Dependence of the density of SiGe2Pb (P3m1) on biaxial strain in the (0001) plane

The biaxial strain in the (0001) plane at which SiGe2Pb (P3m1) has a density of 5.991 g/cm³ (tolerance 0.010 g/cm³) is determined from a series of PBEsol calculations with VASP. Calculations are available only at -1.6, -0.8, 0, +0.8 and +1.6 %.

An initial calculation at −1.6 % gives 6.113 g/cm³. The result is too high. The next setting, 0 %, was taken on the side indicated by the fact that stretching a crystal usually lowers its density. It gave 5.990 g/cm³.

This satisfies the tolerance for the target value 5.991 g/cm³, and the search ends after two runs. An interpolated estimate of the setting for exactly 5.991 g/cm³ is −0.013 %.